Targeting a specified band gap in TiSi3O8 (P-4m2) through control of strain along [001] under uniaxial stress

This search seeks the strain along [001] under uniaxial stress for which TiSi3O8 (P-4m2) has a band gap of 4.71 eV, with a tolerance of 0.01 eV. Each run is an r2SCAN calculation performed in the unnamed plane-wave code. Within this study, a crystal can be evaluated at -1, 0, +1 and +2 % only.

The first run, at +1 %, gives 4.66 eV. The value is too low. Since one run alone does not indicate the direction, a further calculation is performed at 0 %. It yields 4.71 eV. The target of 4.71 eV is thereby met within the tolerance, and the search stops here.